**Which of the crystals of two elements has the minimum direct gap we are after?**

Out of 11 crystals of two elements, which one comes to a minimum direct gap of 3.16 eV, within 0.40 eV? We check the candidates one after another with G0W0@HSE06 in VASP 6.6.1. The structures themselves were not relaxed in these calculations. That step had been done earlier with HSE06+D3. To guide the search, the mean atomic mass of each candidate is listed below:

<table>
<tr><th>candidate</th><th>structure</th><th>mean atomic mass (u)</th></tr>
<tr><td>HgBr</td><td>I4/mmm</td><td>140.25</td></tr>
<tr><td>HfSe2</td><td>CdI2 type</td><td>112.14</td></tr>
<tr><td>MoSe2</td><td>P6_3/mmc</td><td>84.63</td></tr>
<tr><td>Sb2Te3</td><td>R-3m</td><td>125.26</td></tr>
<tr><td>CS2</td><td>Pbcn</td><td>25.38</td></tr>
<tr><td>Te2C</td><td>Pbcn</td><td>89.07</td></tr>
<tr><td>Se2C</td><td>Pbcn</td><td>56.65</td></tr>
<tr><td>CO2</td><td>Pbcn</td><td>14.67</td></tr>
<tr><td>GaS</td><td>P6_3/mmc</td><td>50.89</td></tr>
<tr><td>SF6</td><td>Im-3m</td><td>20.86</td></tr>
<tr><td>HgCl</td><td>I4/mmm</td><td>118.02</td></tr>
</table>

Past results for crystals of two elements point the way, since a higher mean atomic mass in these crystals has mostly come with a smaller minimum direct gap.

Our first calculation, for MoSe2, gives 2.12 eV.

The result is below the target, so we turn to a crystal with a lower mean atomic mass, namely GaS (50.89 u), which gives 3.43 eV.

That settles it: this crystal is the one we were after.